The question was at which biaxial strain in the (001) plane the volume per atom of Pt3Rh (Cu3Au type) reaches 15.00 Å³, within 0.02 Å³. It was answered by calculations with vdW-DF-cx in VASP. The settings at which runs are possible are limited to -1.2, 0, +1.2 and +2.4 %.

First, a run at 0 % was made, giving 14.76 Å³. It is known that stretching a crystal usually gives it more volume. With the current value too low, the search was therefore moved to +1.2 %, where 14.89 Å³ was found.

From a straight line through the last two runs, the target is expected at about +2.2 %. The closest available setting is +2.4 %, and it gave 15.01 Å³. The target of 15.00 Å³ is met within the tolerance, so no further runs were needed.